Calculations with r2SCAN, performed in VASP, are used to locate the biaxial strain in the (0001) plane at which TaNb3V2N6 (P3m1) has a volume per atom of 10.26 Å³, within 0.02 Å³. Within this study, a crystal can be computed at -0.75, 0, +0.75 and +1.5 % only.

Starting at 0 % gives a value of 10.14 Å³. It is well established that stretching a crystal usually gives it more volume. As the current result was too low, the setting +0.75 % was the sensible next choice, and it returned 10.27 Å³.

The result falls within the tolerance, which concludes the search. An interpolation between the calculated points places the exact value of 10.26 Å³ near +0.692 %.